The task is to find the biaxial strain in the (0001) plane at which Si3Ge3N8 (P-6) has a mean nearest-neighbour distance of 1.790 Å, give or take 0.003 Å. We use PBEsol in VASP 6.6.1 and try one setting after another. Only -3, -1.5, 0, +1.5 and +3 % are available as settings for the runs, and any answer must be chosen from among them.

We begin with a first run at 0 %, which gives 1.766 Å. Because the current value is too low, we need to push it the other way. Here a basic physical fact helps: stretching a crystal usually moves its atoms apart. Following it, we choose +3 % and obtain 1.792 Å. With 1.792 Å at +3 %, we have reached the target of 1.790 Å. The search took two runs. Interpolating between the calculated points, we estimate that the value would be exactly 1.790 Å at roughly +2.77 %.